### GePb3C2 (P3m1): the biaxial strain in the (0001) plane for a given density

At which biaxial strain in the (0001) plane does the density of GePb3C2 (P3m1) reach 8.49 g/cm³, within 0.01 g/cm³? Calculations with PBE in VASP answer this. Runs are possible only at -0.75, 0, +0.75 and +1.5 %.

The first run, at 0 %, gives 8.41 g/cm³.

So far the value is too low. It is known that stretching a crystal usually lowers its density. This points to −0.75 % as the next setting. The result is 8.48 g/cm³. This meets the target of 8.49 g/cm³. The search took two runs.